Target: a reflectance at 589 nm of 7.82 % for GeCl3 (R-3), within 0.20 %, to be reached by adjusting the pressure. Runs use G0W0+BSE in VASP. Geometries come from an earlier relaxation with HSE06+D3. Runs are possible only at 0, 1, 2, 3 and 4 GPa.

At 4 GPa the result is 9.18 %. Since the first run was at the end of the range and already came out too high, the search can move in one direction only. 2 GPa gives 8.16 %.

By a straight line through the last two points, the target lies at about 1.3 GPa. The run at 1 GPa, the closest setting available, gives 7.41 %. The target of 7.82 % is bracketed by 1 GPa and 2 GPa, adjacent settings whose results both fall outside the tolerance. The nearer one is 2 GPa (8.16 %). By straight-line interpolation the target would be reached at about 1.5 GPa.